My target is a mean nearest-neighbour distance of 1.8106 Å for Li8SiGeO8 (Amm2), with a tolerance of 0.0004 Å. I vary the strain along [010] under uniaxial stress and calculate each setting with PBEsol in VASP 6.6.1. My runs are restricted to -1.6, -0.8, 0, +0.8 and +1.6 %.

My first calculation was at +1.6 %. The result is 1.8128 Å.

The value so far was too high. Since stretching a crystal usually moves its atoms apart, I moved to 0 %, on the side this points to, and obtained 1.8085 Å.

Fitting a line to the last two runs puts the target at about +0.78 %, so I went to +0.8 % as the nearest setting. It gives 1.8106 Å.

This result lies within the tolerance, and I ended the search at this point.